## WMoTe2S2 (Cm): the biaxial strain in the (100) plane required for a specified effective hole mass

We searched for the biaxial strain in the (100) plane that brought the effective hole mass of WMoTe2S2 (Cm) to 1.55 mₑ, within 0.02 mₑ, using r2SCAN calculations performed with GPAW. The geometries used here were taken from earlier relaxations with r2SCAN+D3(BJ). The grid of settings comprised -0.75, 0, +0.75 and +1.5 % only.

Starting at 0 %, we obtained 1.35 mₑ. The result fell short of the target. With only one point available, the direction of change was unknown, and a further run at +1.5 % gave 1.13 mₑ. A straight line through the last two runs reached the target at about −1.36 %. The nearest available setting was −0.75 %, which gave 1.55 mₑ. With this result inside the tolerance, the search ended.

All runs described above are listed in the table below in the order in which they were performed.

```
strain (%),hole mass (mₑ)
0,1.35
1.5,1.13
-0.75,1.55
```